Finding the right biaxial strain in the (0001) plane for the in-plane stress of MoTeSe (P-6m2)

To find the biaxial strain in the (0001) plane at which MoTeSe (P-6m2) has an in-plane stress of −3.771 GPa (within 0.400 GPa), I did a series of rev-vdW-DF2 runs with VASP. The calculations can only be run at -2, -1, +1 and +2 %.

I started at +1 %, which gave 1.736 GPa. Because more stretching needs more tensile stress, a value that is too high tells you which side of the range to search. I therefore went to −1 % and got −1.861 GPa.

Going by a straight line through the two most recent runs, the target should lie near −2.1 %. I used the nearest available setting, −2 %, which gave −3.881 GPa. That falls within the tolerance, so no further runs were needed.